# Which biaxial strain in the (100) plane brings the density of NaLaTi2O6 (I-42m) to a set value?

We look for the biaxial strain in the (100) plane that brings the density of NaLaTi2O6 (I-42m) to 5.17 g/cm³, with a tolerance of 0.01 g/cm³. Each run uses SevenNet-l3i5+D3(BJ) in SevenNet. For this task, you pick your runs from -2.4, -1.2, 0, +1.2 and +2.4 % and from nothing else.

The first run, at 0 %, gives 5.09 g/cm³.
So far the result is too low. We know that stretching a crystal usually lowers its density. This tells us which side to search, and the next run uses -1.2 %, which gives 5.17 g/cm³.
This lies within the tolerance, so the search stops.